The minimum direct gap of Ga8As3P5 (Pm) depends on the biaxial strain in the (100) plane. Which biaxial strain in the (100) plane gives 0.76 eV, within 0.01 eV? LDA calculations in GPAW are used to find out. The calculations use structures relaxed beforehand with PBE. Runs are available only at 0, +0.5, +1 and +1.5 %.

Starting at +0.5 % gives 0.72 eV.

This is below the target. To find the direction, a second run is made at +1 %. It gives 0.66 eV.

A straight line through the two latest runs meets the target at about +0.17 %. At 0 %, the nearest setting, the run gives 0.76 eV.

This is within the tolerance. The search ends.